Screening crystals of space group Pm by minimum optical phonon frequency

The task: find one of 10 crystals of space group Pm whose minimum optical phonon frequency is 37.97 cm⁻¹, within 1.00 cm⁻¹. We calculate candidates one by one with Stillinger-Weber in LAMMPS 22 Jul 2025.

Earlier work gives us the mean nearest-neighbour distance for all candidates. The table collects them.

```
candidate	mean nearest-neighbour distance (Å)
Zn2Cd2TeSe3	2.52
ZnHg3SeS3	2.46
Hg4Te2SeS	2.63
Zn6Te3Se2S	2.48
ZnCd2HgTe4	2.72
Zn4Te3Se	2.55
ZnCd2HgSe4	2.54
ZnCd2HgS4	2.44
Cd3HgTe2Se2	2.67
Cd4Hg4SeS7	2.53
```

We draw on earlier results for crystals of space group Pm. In these, a larger mean nearest-neighbour distance mostly means a lower minimum optical phonon frequency. That steers the choice.

First we calculate ZnHg3SeS3. We get 56.36 cm⁻¹. We need a lower value, so we move to a larger mean nearest-neighbour distance. Hg4Te2SeS has 2.63 Å and gives 37.36 cm⁻¹. This is the crystal we are looking for, so the search ends.